Using PBEsol in SIESTA, we calculate the mean nearest-neighbour distance of WSe2 (single layer) at several settings of the biaxial strain in its plane, looking for the one that gives 2.5642 Å within 0.0009 Å. Runs are available at -1, 0, +1 and +2 % and at no other settings.

A first calculation at 0 % yields 2.5516 Å.

Our current value is too low. Because stretching a crystal usually moves its atoms apart, the next run uses +2 %, and the result is 2.5646 Å.

This is close enough: +2 % gives 2.5646 Å, so the target of 2.5642 Å is met after two runs.

If we interpolate between our runs, the setting that gives exactly 2.5642 Å is about +1.94 %.